Which of 12 crystals that contain aluminium has an effective electron mass of 0.371 mₑ, within 0.020 mₑ? We calculate the effective electron mass for one candidate at a time, with PBEsol in SIESTA. The table below shows the minimum direct gap for each candidate, taken from earlier calculations.

```
candidate	structure	minimum direct gap (eV)
MgZrAl2O6	P4/mmm	2.6
Al7GaN8	P3m1	3.6
Al3As2P	P3m1	2.2
YAlN2	P4/mmm	0.4
YAlO3	R32	4.3
YAl7N8	P3m1	2.6
Al2BAsP2	P3m1	1.3
SrAl2SnO6	R32	0.5
TaAlN2O	C2/m	1.4
Al4GeSb2Se	I-42m	0.7
LaAl2SbO6	R3	3.1
MgAl4SnN6	Cm	2.5
```

Earlier results for crystals that contain aluminium show that those with a larger minimum direct gap mostly have a larger effective electron mass. We use this to guide the choice.

The first candidate is YAl7N8. Its effective electron mass comes out as 1.000 mₑ.

We need a lower value, so we move to a smaller minimum direct gap. YAlN2 has 0.4 eV and gives 0.086 mₑ.

The linear estimate gives a minimum direct gap of about 1.1 eV. Of the crystals left, Al2BAsP2 lies nearest, at 1.3 eV. We get 0.334 mₑ.

A straight line through the two latest results points to a minimum direct gap near 1.4 eV. The remaining candidate closest to this is TaAlN2O (1.4 eV). The calculation yields 0.461 mₑ.

We stop the search after four runs. The results and the rule behind the search say that the wanted crystal should have a minimum direct gap between 1.3 eV and 1.4 eV. None of the untried candidates lies there. Among the crystals tried, Al2BAsP2 comes closest, at 0.334 mₑ.